# Finding the right pressure for a chosen lattice parameter a in HfO2 (P4_2/nmc)

At which pressure does the lattice parameter a of HfO2 (P4_2/nmc) reach 3.564 Å, within 0.002 Å? Calculations with PBEsol in Quantum ESPRESSO can answer this. Runs were possible at a fixed set of settings only. These were 0, 2.5, 5, 7.5 and 10 GPa.

At 7.5 GPa, the calculation gives 3.533 Å.

The current value is too low. Here the physics helps, since pressure usually shortens the lattice parameters. The next setting is therefore 2.5 GPa. It gives 3.554 Å.

A straight line through the last two runs hits the target at about 0.1 GPa. The nearest available setting is 0 GPa. It gives 3.565 Å.

That is within the tolerance, and the search ends.